## Setting strain along [0001] under uniaxial stress to reach a given volume per atom in TaN (P-62m)

Search over strain along [0001] under uniaxial stress for TaN (P-62m). Goal: volume per atom = 11.270 Å³ within 0.010 Å³. Runs: PBEsol, VASP. Runs are available only at -1.6, -0.8, 0, +0.8 and +1.6 %.

At 0 %: 11.242 Å³.

The result is too low, and stretching a crystal usually gives it more volume. That points to +0.8 %, which was run next and gives 11.292 Å³.

Neither 0 % nor +0.8 % gives a value within tolerance, although the target of 11.270 Å³ lies between the two results and no setting exists between them. +0.8 % is nearer, at 11.292 Å³. Interpolated setting for the target: about +0.45 %.